We are looking among 12 crystals of two elements for one with a density of 6.466 g/cm³, give or take 0.400 g/cm³. Candidates are calculated one by one with PET-OMat-S in UPET.

The table gives the mean atomic mass of each candidate, which is known in advance.

```
candidate   structure  mean atomic mass (u)
Ti3S2             R32                 41.54
Ir9Mo           P-6m2                182.59
GeC5             P3m1                 22.11
FeNi           P4/nmm                 57.27
Ti2W3            C2/m                129.45
Sc2O3           P-4m2                 27.58
FeCo           P4/mmm                 57.39
SrAs            P-62m                 81.27
MnCo2           P-3m1                 57.60
Li3Zn           Fm-3m                 21.55
V3Zn       Cu3Au type                 54.55
MnCo3      Cu3Au type                 57.93
```

Among crystals of two elements, those with a higher mean atomic mass mostly have a higher density as well, judging by earlier results. That shapes which candidate we try.

For the first candidate, Li3Zn, the density is 2.190 g/cm³.

That is too low, so we move to a crystal with a higher mean atomic mass: MnCo3, at 57.93 u. It gives 9.312 g/cm³.

A straight line through the last two results puts the target at a mean atomic mass of about 43.39 u. Of the crystals left, Ti3S2 comes nearest, at 41.54 u, and it gives 4.148 g/cm³.

A linear estimate from the last two points lands at about 48.90 u for mean atomic mass. The closest remaining candidate is V3Zn (54.55 u), which gives 6.665 g/cm³.

The search is done, since this crystal is the match. Total: four runs.